The target was a band gap of 2.78 eV, within 0.01 eV, for MgSe (rock salt), to be reached by choosing the pressure. The calculations were done with HSE06 in VASP 6.6.1. The crystal structures had been relaxed with PBEsol before these calculations. The settings open to the runs were limited to 0, 1.5, 3, 4.5 and 6 GPa.

The first run, at 6 GPa, gave 2.84 eV.

The value from the first run, made at the edge of the available settings, was too high. This left settings on one side only. 3 GPa came next and gave 2.78 eV.

This met the target within the tolerance. In all, two runs were made.